The task: find the strain along [11-20] under uniaxial stress at which SiGe (wurtzite) has a density of 3.91 g/cm³, to within 0.01 g/cm³. Each run is a PBEsol calculation in VASP 6.6.1. The choice is limited to -2.4, -1.2, 0, +1.2 and +2.4 %, the only settings at which runs can be made.

A first run at −2.4 % gives 4.00 g/cm³. The value is too high. Since stretching a crystal usually lowers its density, the next setting to try is −1.2 %, which gives 3.97 g/cm³. A linear estimate from the last two runs points to about +1.2 %, so we run at +1.2 %, the closest setting, and get 3.91 g/cm³. That is close enough to 3.91 g/cm³, so we stop.